## Finding the share of Hf replaced by Sn that gives HfS2 (single layer) a chosen ionisation energy

Calculations with LDA in PySCF are used to answer one question: at which share of Hf replaced by Sn does HfS2 (single layer) reach an ionisation energy of 7.17 eV, within 0.02 eV? Before these calculations, each structure had been relaxed with PBEsol. The available settings are limited to 0, 50, 75 and 100 %. Other settings cannot be computed.

A first calculation at 100 % gives 7.20 eV. The first setting tried was the outermost one available. The value it produced was too high. Only one direction is left open. The next run uses 75 % and returns 7.11 eV. No available setting meets the target. Between the neighbours 75 % and 100 % the result crosses 7.17 eV, but both miss it by more than the tolerance. The nearer one is 100 %, which gives 7.20 eV. Drawing a straight line between them, we would expect the target at about 92 %.